HSE06 calculations in the unnamed plane-wave code are used to find the biaxial strain in the (111) plane that gives Mg4TeSe3 (Pm-3m) a density of 4.308 g/cm³. A result within 0.010 g/cm³ counts as a match. The choice of setting is limited to -2, -1, 0, +1 and +2 %.

The search starts at 0 %. The result there is 4.372 g/cm³. The value so far is too high. It is known that stretching a crystal usually lowers its density. The next setting is therefore +1 %. It gives 4.311 g/cm³. That is within the allowed distance from 4.308 g/cm³. The search is complete.